Among 9 crystals that contain lithium, we look for one with a minimum direct gap of 2.69 eV within 0.20 eV, calculating candidates one at a time with PBE in GPAW. Prior to these calculations, the structures were relaxed with PBEsol.

Known values of mean atomic mass for the candidates are given below.

```json
[
  {"candidate": "Li2TiO3 (C2/c)", "mean atomic mass (u)": 18},
  {"candidate": "Li2Nb2PbO7 (I4/mmm)", "mean atomic mass (u)": 43},
  {"candidate": "Li2TaNbO6 (C2)", "mean atomic mass (u)": 38},
  {"candidate": "KLiTaNbO6 (R3)", "mean atomic mass (u)": 42},
  {"candidate": "Li2Se (antifluorite)", "mean atomic mass (u)": 31},
  {"candidate": "LiTa2CuO6 (R32)", "mean atomic mass (u)": 53},
  {"candidate": "Li2SnF6 (P-31m)", "mean atomic mass (u)": 27},
  {"candidate": "Li3AlGa2O6 (C2/m)", "mean atomic mass (u)": 24},
  {"candidate": "Cs2LiSbBr6 (P4/mmm)", "mean atomic mass (u)": 87}
]
```

Previous results for crystals that contain lithium link a higher mean atomic mass mostly to a smaller minimum direct gap, and the choice is based on this.

1. For the first candidate, Li2Nb2PbO7, the minimum direct gap is 2.22 eV.
2. The value falls short of the target, so Li2TaNbO6, with a lower mean atomic mass of 38 u, comes next and gives 3.86 eV.
3. A straight line through the last two results puts the target at a mean atomic mass of about 42 u. Of those left, KLiTaNbO6 (42 u) comes nearest and gives 2.69 eV.

It is thus the crystal sought, identified after three runs.